### A crystal with a target Young's modulus among crystals of space group Amm2 that contain tin

I wanted to find, among 10 crystals of space group Amm2 that contain tin, one with a Young's modulus of 46.58 GPa give or take 3.00 GPa. Each candidate was calculated in turn with PET-MAD-S 1.6 in UPET 0.3.1. I collected the mean nearest-neighbour distance of the candidates from earlier calculations in this table:

```
candidate     mean nearest-neighbour distance (Å)
GeSn4C3                                    2.2525
SiGe4SnPb2                                 2.5632
Si22SnC                                    2.2600
Si14GeSn                                   2.3687
In2Ag7Au2Sn                                2.9110
Si8GeSn6C                                  2.3548
InAg7Au2Sn2                                2.9127
CdCu2SnSe2S2                               2.3896
Si5Sn                                      2.3851
Ge4SnPb3                                   2.7130
```

Among crystals of space group Amm2 that contain tin, a larger mean nearest-neighbour distance has mostly gone with a lower Young's modulus in earlier results. I relied on that when picking candidates.

For InAg7Au2Sn2, my first candidate, the Young's modulus is 42.68 GPa.

That is too low. The next candidate has a smaller mean nearest-neighbour distance. It is In2Ag7Au2Sn, at 2.9110 Å, and it gives 47.14 GPa.

So this is the crystal I was looking for.